## A search among crystals of space group P-6m2 that contain arsenic for a given lattice parameter a

The aim is to identify, among 9 crystals of space group P-6m2 that contain arsenic, one with a lattice parameter a of 4.1210 Å within 0.0200 Å. The candidates are calculated one after the other with SCAN in GPAW. Values of the mean atomic mass, known beforehand for every candidate, are collected in the following table.

```
candidate  mean atomic mass (u)
SrLiAs                    56.49
KSr2AsBr2                 74.84
K2Be2SbAs                 48.82
K2Be2AsP                  33.69
CaCdAsCl                  65.72
KZnAs                     59.80
CaCdAsI                   88.58
KSr2AsI2                  90.51
BaLiAs                    73.06
```

The selection makes use of the observation, from earlier results for crystals of space group P-6m2 that contain arsenic, that a higher mean atomic mass is mostly accompanied by a larger lattice parameter a.

The first candidate is K2Be2AsP, for which a lattice parameter a of 3.8076 Å is obtained.

The value is too low. The next candidate is therefore K2Be2SbAs, whose mean atomic mass is higher, at 48.82 u, and for which 4.0495 Å is obtained.

From a straight line through the two most recent results, a mean atomic mass of about 53.29 u is expected to meet the target. The next candidate is SrLiAs, whose mean atomic mass of 56.49 u comes closest, and the result is 4.3914 Å.

For a target of 4.1210 Å, the results and the rule of the search point to a mean atomic mass between 48.82 u and 56.49 u. None of the candidates not yet computed has a mean atomic mass in this range, and the search was therefore concluded after three runs. The closest result was that of K2Be2SbAs, at 4.0495 Å.